Looking through films with (100) faces for a wanted net spin moment per atom

Aim: among 13 films with (100) faces, find one with a net spin moment per atom of 1.1 μB (tolerance 0.1 μB). Each candidate is calculated in turn with WC, using SIESTA. These calculations use geometries relaxed earlier with PBEsol.

Previously calculated density of states near the Fermi level per candidate:

| candidate | crystal structure | film | DOS within 0.2 eV of the Fermi level (states/eV per atom) |
|---|---|---|---|
| FeCoNi(100) | I4mm | 3.7 Å | 1.17 |
| MnFeNi(100) | I4mm | 3.6 Å | 1.17 |
| FeCo2Ni(100) | I-4m2 | 7.0 Å | 1.09 |
| MnGaNi2(100) | I4/mmm | 3.7 Å | 0.59 |
| V5S2O8(100) | – | 11 Å, S at the surface | 0.44 |
| Co2C(100) | Pnnm | 4.3 Å | 1.23 |
| VO2(100) | – | 11 Å, O at the surface | 0.43 |
| LaMnRuSi2(100) | I-4m2 | 4.1 Å | 0.88 |
| V5Se2O8(100) | – | 11 Å, Se at the surface | 0.47 |
| RbZrFeAs2(100) | I-4m2 | 8.4 Å | 0.55 |
| HfVO4(100) | P-42_1m | 4.7 Å | 0.45 |
| CoCu4(100) | C2/m | 11.0 Å | 0.82 |
| Fe3NiP2(100) | Pmn2_1 | 3.5 Å | 0.86 |

Past results for films with (100) faces: where the density of states near the Fermi level is higher, the net spin moment per atom is mostly larger too. Choosing candidates on that basis.

Started with FeCo2Ni(100). Its net spin moment per atom comes out at 1.7 μB. Since the last result is too high, tried Fe3NiP2(100) (a lower density of states near the Fermi level, 0.86 states/eV per atom) and got 1.1 μB. Match found: this is the crystal that was looked for. Search closed.